# Search among crystals of two elements for a chosen mean nearest-neighbour distance

Question: which of 14 crystals of two elements has a mean nearest-neighbour distance of 2.479 Å, within 0.030 Å? Method: rev-vdW-DF2 in VASP 6.6.1, one candidate per run.

Known values of mean atomic mass for the candidates:

| candidate | structure | mean atomic mass (u) |
|---|---|---|
| AsI3 | P6_3 | 114 |
| HfSe2 | CdI2 type | 112 |
| BeTe | P-3m1 | 68 |
| SnTe | zinc blende | 123 |
| BaF2 | Pnma | 58 |
| SCl6 | Im-3m | 35 |
| HgBr | wurtzite | 140 |
| NaC12 | P6/mmm | 13 |
| MoSe2 | Pa-3 | 85 |
| Au3Pt | Cu3Au type | 196 |
| AlCo | CsCl type | 43 |
| PdSe2 | CdI2 type | 88 |
| TiN | rock salt | 31 |
| MoS2 | P6_3/mmc | 53 |

Among crystals of two elements, those with a higher mean atomic mass mostly have a larger mean nearest-neighbour distance. The search uses this as a guide.

First candidate: HfSe2, with a mean nearest-neighbour distance of 2.674 Å.

Too high. MoSe2 is chosen next for its lower mean atomic mass of 85 u. The result is 2.582 Å.

A straight line through the last two results puts the target at a mean atomic mass of about 55 u. Of the candidates left, MoS2 comes nearest, with 53 u. It gives 2.409 Å.

Linear estimate from the last two results: mean atomic mass of about 66 u. Nearest remaining candidate: BeTe, at 68 u. Result: 2.461 Å.

That is close enough to 2.479 Å. This crystal is the one looked for.